The aim is to find, among 9 crystals of space group R32 that contain oxygen, one whose maximum zone-centre phonon frequency without LO shift is 662 cm⁻¹ to within 3 cm⁻¹. Each candidate is calculated in turn with MACE-MPA-0, using MACE 0.3.16.

Earlier calculations give the mean nearest-neighbour distance of each candidate, listed below.

<table>
<tr><th>candidate</th><th>mean nearest-neighbour distance (Å)</th></tr>
<tr><td>LaAl2RuO6</td><td>1.975</td></tr>
<tr><td>SrSc2NbO6</td><td>2.015</td></tr>
<tr><td>Sc2SnPbO6</td><td>2.055</td></tr>
<tr><td>BaSc2NbO6</td><td>2.029</td></tr>
<tr><td>LaLuSc2O6</td><td>2.123</td></tr>
<tr><td>ScGaO3</td><td>2.011</td></tr>
<tr><td>Sc2PbB2O7</td><td>1.614</td></tr>
<tr><td>Sc2ZrPbO6</td><td>2.075</td></tr>
<tr><td>CaSc2NbO6</td><td>2.002</td></tr>
</table>

In earlier results for crystals of space group R32 that contain oxygen, the ones whose mean nearest-neighbour distance is larger mostly have a maximum zone-centre phonon frequency without LO shift that is lower, so the mean nearest-neighbour distance is a useful guide here.

The search begins with Sc2PbB2O7. Its maximum zone-centre phonon frequency without LO shift is 1161 cm⁻¹. The result is too high, so the next mean nearest-neighbour distance should be larger. Sc2ZrPbO6 has 2.075 Å. It gives 678 cm⁻¹. A straight line through the last two results puts the target at a mean nearest-neighbour distance of about 2.090 Å. Of the candidates left, LaLuSc2O6 comes nearest (2.123 Å), and it gives 662 cm⁻¹. That fits the target of 662 cm⁻¹, so this crystal is the answer.